### Strain along [001] under uniaxial stress required for a given uniaxial stress of SiGeN2O (Cm)

The aim is to find the strain along [001] under uniaxial stress at which the uniaxial stress of SiGeN2O (Cm) reaches 6.45 GPa, within 0.60 GPa. This is determined by calculations with PET-OMAD-S in UPET. Runs can be carried out at -2.4, -1.2, +1.2 and +2.4 % and at no other settings.

At −2.4 %, the first calculation yielded −6.13 GPa. It is known that more stretching needs more tensile stress. Because the current value is too low, −1.2 % was chosen next, and it yielded −3.14 GPa. Joining the last two results by a straight line puts the target at roughly +2.6 %. At +2.4 %, the nearest available setting, the result was 6.21 GPa. The target of 6.45 GPa is thereby met within the tolerance, and the search was stopped.